The exercise asked at which strain along [001] under uniaxial stress the mean nearest-neighbour distance of ZrSi2Ge4SnO16 (Cm) reached 1.861 Å, within 0.001 Å. Calculations with r2SCAN in VASP 6.6.1 were used to answer it. Calculations were limited to the settings -2.4, -1.6, -0.8 and 0 %.

The first run, at -2.4 %, gave 1.853 Å. Given a value that was too low, and given that stretching a crystal usually moves its atoms apart, the search moved to -0.8 %. The calculation returned 1.860 Å. The result was close enough to 1.861 Å, within the tolerance, and the search stopped here.